Setting the volume per atom of NiPt3Si4 (Cmc2_1) by varying the biaxial strain in the (001) plane

Calculations with SevenNet-0 in SevenNet are used to find the biaxial strain in the (001) plane at which NiPt3Si4 (Cmc2_1) has a volume per atom of 14.47 Å³, to within 0.01 Å³. No settings other than -3, -2, -1 and 0 % were considered in the runs.

The first calculation, at −1 %, results in 14.56 Å³. So far the value is too high. −3 % is tried next, since stretching a crystal usually gives it more volume. It gives 14.41 Å³. The target is estimated at about −2.2 % by a straight line through the last two points. A run at −2 %, the nearest available setting, gives 14.48 Å³. The target is thus met within the tolerance after three runs.

Each run described above is listed in the table, in order of execution.

```
strain (%)  volume per atom (Å³)
−1                         14.56
−3                         14.41
−2                         14.48
```